This section describes a search among 11 crystals that contain lanthanum for an elastic constant C12 of 167 GPa, within a tolerance of 4 GPa. Each candidate was calculated in turn with PET-OMat-S as implemented in UPET. The table below gives the volume per atom for each candidate, as obtained in earlier calculations.

\begin{tabular}{lrr}
\hline
candidate & structure & volume per atom (Å³) \\
\hline
LaZn2Re & P4/mmm & 19.1 \\
La2TiRuO6 & R-3 & 12.4 \\
La2AlCo2As & P4mm & 21.3 \\
LaScO3 & P3m1 & 14.2 \\
La2O3 & P-3m1 & 16.6 \\
La2O3 & P-4m2 & 18.9 \\
LaY & R-3m & 34.5 \\
LaZnNi2Si & I4mm & 17.0 \\
LaInGe & P-6m2 & 26.7 \\
La2FeCoSi2 & P-4m2 & 19.9 \\
La2Ag17 & R-3m & 20.4 \\
\hline
\end{tabular}

The choice is guided by earlier results for crystals that contain lanthanum: those with a larger volume per atom mostly have a lower elastic constant C12.

The first candidate is LaScO3, whose elastic constant C12 comes out as 132 GPa.

Too low a value calls for a smaller volume per atom. The next candidate is La2TiRuO6, at 12.4 Å³, and it gives 164 GPa.

This crystal satisfies the target of 167 GPa, which ends the search.